The volume per atom of Y2GaInS6 (P-6m2) is to be brought to 22.220 Å³, within 0.080 Å³, by varying the pressure. Each run is an r2SCAN calculation in VASP 6.6.1. Only the settings 0, 1.5, 3, 4.5 and 6 GPa are available for runs.

The search starts at 0 GPa, which gives 23.737 Å³. So far the value is too high, and pressure lowers the volume per atom. Hence the next run uses 3 GPa. Result: 22.903 Å³. A linear estimate from the last two runs gives about 5.5 GPa. The next run uses the nearest setting, 6 GPa, and gives 22.203 Å³. The result is close enough to 22.220 Å³, and the search is complete after three runs.